Using PBEsol+D3(BJ) in SIESTA, we look for the pressure that brings the lattice parameter c of MgGeN2 (R3m) to 15.96 Å, within 0.03 Å. We're limited here, because the only settings available for a run are 0, 5, 10 and 15 GPa.

We start at 0 GPa, which gives 16.18 Å. What we have so far is too high. Physics helps here: pressure usually shortens the lattice parameters. Following that, the next setting is 5 GPa, and it gives 16.01 Å. The last step helped but fell short, so the next run is at 15 GPa, further along. It gives 15.74 Å. The target is somewhere between 5 GPa and 15 GPa. We pick 10 GPa, which lies between them, and that gives 15.86 Å. No available setting reaches the target. Between 5 GPa and 10 GPa, which are neighbours, the results straddle 15.96 Å without either landing within the tolerance. The closer result belongs to 5 GPa, at 16.01 Å, and if we draw a straight line between the two points, the target falls at about 6.7 GPa.